Using PBEsol in VASP 6.6.1, we went through 10 point defects in crystals that contain yttrium one candidate at a time, looking for one with a substitution energy of 1.173 eV, within 0.200 eV.

For reference, the table below lists the change in volume per atom of each candidate, taken from earlier calculations.

```
candidate  crystal structure                                                               defect  change in volume (%)
YIr2             cubic Laves                                           Ag-doped, cell of 24 atoms                  0.69
Y2CoAgBi2                R3m                                           Hf-doped, cell of 24 atoms                 −0.83
YScInN3                 P3m1                                           Ga-doped, cell of 24 atoms                 −1.93
YClO                  P4/nmm  Se-doped, −1.5% biaxial strain in the (001) plane, cell of 24 atoms                  2.24
YSc2AlN4                P2/m                                           Sr-doped, cell of 32 atoms                  1.58
YSc4N5                  R-3m                                           Si-doped, cell of 30 atoms                  4.03
YSb              zinc blende                                           Ca-doped, cell of 32 atoms                  0.59
Cs2LiYCl6              Fm-3m                                           Rb-doped, cell of 40 atoms                 −0.41
YSc2InN4              I4/mmm                                            C-doped, cell of 32 atoms                  0.61
LaYAl2O6                Imm2                                           Sc-doped, cell of 40 atoms                 −1.39
```

Earlier work on point defects in crystals that contain yttrium shows that their change in volume per atom and substitution energy mostly rise together: a larger change in volume per atom tends to mean a higher substitution energy. This informs our choice.

The first candidate is Hf-doped Y2CoAgBi2, with a substitution energy of 1.617 eV. To bring the result down, we pick a crystal with a smaller change in volume per atom, namely Sc-doped LaYAl2O6 (−1.39 %), and obtain 1.177 eV. This is close enough to 1.173 eV to satisfy the tolerance, and we take this crystal as the result.